HfTi2NbN4 (P2/m): adjusting pressure to reach a prescribed lattice parameter a

This search seeks the pressure for which HfTi2NbN4 (P2/m) has a lattice parameter a of 5.2531 Å, with a tolerance of 0.0040 Å. Each run is a PBEsol calculation performed in VASP 6.6.1. Within this study, a crystal can be evaluated at 0, 4, 8, 12 and 16 GPa only.

At 0 GPa, the initial calculation yields 5.2966 Å.

The result up to this point is too high. Given that pressure usually shortens the lattice parameters, the setting 8 GPa is examined next. It gives 5.2510 Å. The target of 5.2531 Å is thereby met within the tolerance, and the search stops here.